Matching a target elastic constant C44 within a set of crystals of two elements

Which of 14 crystals of two elements has an elastic constant C44 of 42.4 GPa, to within 6.0 GPa? To answer this, the elastic constant C44 is calculated candidate by candidate with PBE, using GPAW. The starting point is the mean nearest-neighbour distance of the candidates, taken from earlier calculations and given in the following table.

```json
[
  {"candidate": "MnRh", "structure": "CsCl type", "mean nearest-neighbour distance (Å)": 2.632},
  {"candidate": "NiCu3", "structure": "Cu3Au type", "mean nearest-neighbour distance (Å)": 2.549},
  {"candidate": "SnO", "structure": "rock salt", "mean nearest-neighbour distance (Å)": 2.555},
  {"candidate": "ScP", "structure": "rock salt", "mean nearest-neighbour distance (Å)": 2.655},
  {"candidate": "PtGe", "structure": "CsCl type", "mean nearest-neighbour distance (Å)": 2.762},
  {"candidate": "ScRu", "structure": "CsCl type", "mean nearest-neighbour distance (Å)": 2.779},
  {"candidate": "LaHg", "structure": "CsCl type", "mean nearest-neighbour distance (Å)": 3.398},
  {"candidate": "RuSi", "structure": "P2_13", "mean nearest-neighbour distance (Å)": 2.400},
  {"candidate": "TaC", "structure": "rock salt", "mean nearest-neighbour distance (Å)": 2.238},
  {"candidate": "LuTl3", "structure": "Cu3Au type", "mean nearest-neighbour distance (Å)": 3.351},
  {"candidate": "AlN", "structure": "zinc blende", "mean nearest-neighbour distance (Å)": 1.911},
  {"candidate": "ScSb", "structure": "rock salt", "mean nearest-neighbour distance (Å)": 2.939},
  {"candidate": "Cu3Au", "structure": "Cu3Au type", "mean nearest-neighbour distance (Å)": 2.684},
  {"candidate": "TaAl3", "structure": "I4/mmm", "mean nearest-neighbour distance (Å)": 2.730}
]
```

Since earlier results for crystals of two elements show a lower elastic constant C44 mostly accompanying a larger mean nearest-neighbour distance, this relation serves as a guide in the search.

As the first candidate we take LuTl3. Its elastic constant C44 comes out at 17.0 GPa.

To raise the value toward the target, a crystal with a smaller mean nearest-neighbour distance is chosen next: ScSb, at 2.939 Å, which gives 23.9 GPa.

Because the last result is too low, we move to ScRu, whose mean nearest-neighbour distance of 2.779 Å is smaller. The calculation yields 43.7 GPa.

This crystal thus meets the target within the tolerance, which concludes the search after three runs.